Screening crystals of space group Pm that contain germanium by density of states near the Fermi level

Which of 13 crystals of space group Pm that contain germanium has a density of states near the Fermi level of 0.22 states/eV per atom, within 0.01 states/eV per atom? We answer this by calculating the density of states near the Fermi level with PW91 in GPAW, one candidate after the other. We did not relax the structures with the same method: that step was done with PBE.

For every candidate, the mean atomic mass is known beforehand and given below.

| candidate | mean atomic mass (u) |
|---|---|
| Pt3RuSi3Ge | 105.4 |
| Pd2Pt2Si3Ge | 95.0 |
| Zr2Ti2Si3Ge | 54.4 |
| Pt2Ir2Si3Ge | 116.4 |
| Ni2Pt2Si3Ge | 83.1 |
| Ni3PtSi3Ge | 66.0 |
| Si3GeSn4 | 79.0 |
| Ni3IrSi3Ge | 65.6 |
| Ni3PtSiGe3 | 77.1 |
| Pt3IrSi3Ge | 116.8 |
| Ni3RuSi3Ge | 54.3 |
| GeSn4Pb3 | 146.1 |
| Ni3PdSi3Ge | 54.9 |

To choose the next candidate, the workflow relies on earlier results for crystals of space group Pm that contain germanium: in these, a higher mean atomic mass mostly comes with a lower density of states near the Fermi level. The first candidate is Zr2Ti2Si3Ge, and its density of states near the Fermi level comes out as 0.37 states/eV per atom. Too high, so we choose a higher mean atomic mass. The next candidate is Pt2Ir2Si3Ge (116.4 u), which gives 0.15 states/eV per atom. Fitting a straight line to the last two results places the target at a mean atomic mass of about 96.7 u. Pd2Pt2Si3Ge, at 95.0 u, is the closest of those left, and its result is 0.26 states/eV per atom. A straight line through the last two results puts the target at a mean atomic mass of about 102.8 u. Of the candidates left, Pt3RuSi3Ge comes nearest (105.4 u), and it gives 0.22 states/eV per atom. This is the crystal the search was looking for.